Which of 9 crystals of four elements has a bulk modulus of 74.6 GPa, within 4.0 GPa? We calculate the bulk modulus with PBE in the unnamed code, one candidate at a time.

Earlier calculations give the formation energy of each candidate, as the following table lists.

| candidate | structure | formation energy (eV/atom) |
|---|---|---|
| Zr4TeS3O4 | R3 | -2.35 |
| Sr2HfNbO6 | P4/mmm | -3.03 |
| LuScSi2O7 | C2 | -3.17 |
| Al7InAs2P6 | C2 | -0.54 |
| YCd4PO4 | P4/mmm | -1.23 |
| NiPtRh2Pb8 | P422 | -0.04 |
| NaLaZr2O6 | Cmmm | -3.13 |
| CsLiTa2O6 | Fm-3m | -2.43 |
| La2NiSnO6 | P2_1/c | -2.34 |

The choice of the next candidate follows a trend seen in earlier results for crystals of four elements: a higher formation energy mostly comes with a lower bulk modulus. A first calculation, for La2NiSnO6, returns 139.6 GPa. Since the result exceeds the target, the next candidate has a higher formation energy. We take Al7InAs2P6 (-0.54 eV/atom) and find 75.6 GPa. This crystal matches the target 74.6 GPa and ends the search after two runs.